A scan over the strain along [010] under uniaxial stress to reach a wanted mean nearest-neighbour distance for LiAg2 (P2/m)

For LiAg2 (P2/m), we look for the strain along [010] under uniaxial stress at which the mean nearest-neighbour distance comes to 2.6714 Å within 0.0007 Å. All runs use LDA and are done in VASP. Runs can be done at 0, +0.5, +1 and +1.5 %, but not at any setting in between or beyond.

The first run, at +1 %, gives 2.6617 Å. The value is below the target, but one run alone cannot tell us which way to move. A second run at 0 % gives 2.6710 Å. This lies within the tolerance, and we stop here after two runs.